For NaLiBrCl (R3m), find the strain along [0001] under uniaxial stress that gives a band gap of 4.611 eV, within 0.006 eV. Method PBE, program VASP. Only -2.25, -1.5, -0.75 and 0 % are available as settings.

First run at 0 %: 4.492 eV. With the first run at an end of the range and its value too low, only one direction is left. Running -1.5 % gives 4.570 eV. The last two points, joined by a straight line, give about -2.29 %. Closest available is -2.25 %, giving 4.608 eV. This is within tolerance, and the search ends after three runs.